We have 9 crystals that contain rubidium and want one whose minimum direct gap is 2.665 eV, give or take 0.090 eV. We calculate the minimum direct gap for one candidate after another with rSCAN in GPAW. The geometry comes from another method: we relax each crystal structure with PBEsol before computing anything else. The mean atomic mass is known for each crystal, and we list it below:

```
candidate	structure	mean atomic mass (u)
CsRbSnI3Br3	C2	106
Rb2InAgCl6	Fm-3m	61
Rb2S	antifluorite	68
RbKPtI6	F-43m	120
CsRbTiI3Br3	C2	99
CsRbSnI6	F-43m	122
CsRbZrI3Br3	C2	103
Rb2CdPbCl6	P4/mmm	70
Rb2S	Pnma	68
```

Earlier results for crystals that contain rubidium show that those with a higher mean atomic mass mostly have a smaller minimum direct gap. We use that to pick which candidate to try. The first candidate is CsRbSnI3Br3, which gives 0.918 eV. Since we're below the target, we try Rb2S (antifluorite), with its lower mean atomic mass of 68 u. It gives 2.793 eV. A straight line through the last two results aims at a mean atomic mass near 71 u. So we run Rb2CdPbCl6, whose mean atomic mass of 70 u is the closest left, and get 2.752 eV. That is the one we want, so we stop the search after three runs.